# Searching crystals that contain sodium for a target minimum direct gap

This section searches 9 crystals that contain sodium for one whose minimum direct gap is 0.468 eV, within 0.060 eV. Each candidate is calculated in turn with RPBE in SIESTA 5.4.2. The calculations start from structures that had been relaxed beforehand with LDA.

For every candidate, the mean atomic mass is known in advance. The values are as follows.

```
candidate            structure  mean atomic mass (u)
NaNbO3                  Pna2_1                  32.8
NaAg2AsS4                I-42m                  55.2
NaNbAg2S4                I-42m                  57.5
NaAg2SbS4                I-42m                  61.1
NaNbO3                    Pnma                  32.8
Na4Ag4TeSe2S              I4mm                  70.1
NaNbO3                  P4/mbm                  32.8
NaNbO3        cubic perovskite                  32.8
NaAg2PS4                 I-42m                  49.7
```

Since earlier results for crystals that contain sodium show that those with a higher mean atomic mass mostly have a smaller minimum direct gap, the mean atomic mass of each candidate offered a guide to where its minimum direct gap would lie.

1. NaNbO3 (cubic perovskite) is calculated first. Its minimum direct gap is 2.449 eV.
2. This is too high, so a crystal with a higher mean atomic mass is next: Na4Ag4TeSe2S, whose mean atomic mass is 70.1 u. It gives 0.508 eV.

This is the crystal sought, since its result meets the target of 0.468 eV.